### Finding a target band gap among crystals that contain silicon

Which of 9 crystals that contain silicon has a band gap of 6.2 eV, within 0.2 eV? We calculate the band gap for one candidate at a time, with B3LYP in VASP 6.6.1. The crystal structures were relaxed beforehand with PBEsol.

Each candidate's mean atomic mass is known in advance. It is listed below.

\begin{tabular}{lrr}
\hline
candidate & structure & mean atomic mass (u) \\
\hline
Si4GeSnO12 & C2 & 27.5 \\
ScGaSi2O7 & C2 & 25.7 \\
Hf2SiGeO8 & I-4m2 & 48.8 \\
Rb2SiI5Br & I4mm & 101.5 \\
Si3Sn & Fmm2 & 50.7 \\
Ge2SiN4 & R3m & 32.8 \\
TiSi2O6 & C222 & 22.2 \\
Si3N4 & P31c & 20.0 \\
SiO2 & I4\_1/amd & 20.0 \\
\hline
\end{tabular}

Earlier results hold a useful hint for crystals that contain silicon. Those with a higher mean atomic mass tend to have a smaller band gap. So the mean atomic mass guides the search.

First we calculate Si3Sn. Its band gap is 1.2 eV.

Too low. We need a lower mean atomic mass, so we take Si3N4 (20.0 u). It gives 6.7 eV.

The straight line through the last two results reaches the target at a mean atomic mass of about 22.8 u, and TiSi2O6 (22.2 u) is closest among those left. It gives 6.2 eV.

With this crystal the search is complete.